The task is to pick out, from 14 crystals of four elements, one that has a volume per atom of 26.20 Å³ within 0.70 Å³. We calculate the volume per atom for a single candidate at a time with PBEsol, run in VASP.

Before calculating anything, we collect the known mean atomic mass of every candidate in a table.

```
candidate           mean atomic mass (u)
LiNdSO (P4/nmm)                       50
TiV2WSi4 (Pmm2)                       56
Ti6TaNbSi8 (Pmm2)                     49
ZrHfTiN3 (P2/m)                       60
Ti3Mo2C2N3 (R3m)                      40
Be2Cd4Te5Se (Pmm2)                    99
Al2Ga4SbP5 (Cm)                       51
Al2InP2N (I-4m2)                      41
In5SbAs2P2 (I-4m2)                    91
Sc9AlIn2N12 (C2/m)                    35
Ga6As4PN (Pmm2)                       64
Hf2Ru2AsP (P-6)                      111
AlGa7As5P3 (Cm)                       61
Zn2Sn2SeS3 (P3m1)                     68
```

For crystals of four elements, earlier results suggest that a higher mean atomic mass usually goes together with a larger volume per atom. This gives us a useful hint about which candidate to try next.

1. A first calculation for Al2InP2N gives 17.63 Å³.
2. This is too low, so we next try a crystal with a higher mean atomic mass: Zn2Sn2SeS3, whose mean atomic mass is 68 u. It gives 25.88 Å³.

With this result we have found the crystal we were after, and no further calculations are needed. In total, the search for 26.20 Å³ took two runs.